The lattice parameter a of GeTe (R3m) should reach 4.185 Å, within 0.003 Å. The pressure needed for this is found from MACE-MPA-0 calculations in MACE 0.3.16. Calculations are available only at the following settings: 0, 0.5, 1 and 2 GPa.

The first run, at 2 GPa, gives 4.179 Å.

The value so far is too low. Since pressure usually shortens the lattice parameters, the next run uses 1 GPa, which gives 4.196 Å.

No available setting meets the target of 4.185 Å. The results for the neighbouring settings 1 GPa and 2 GPa bracket it, but neither lies within the tolerance. The closest is 2 GPa, with 4.179 Å. A straight line between the two results reaches the target at about 1.65 GPa.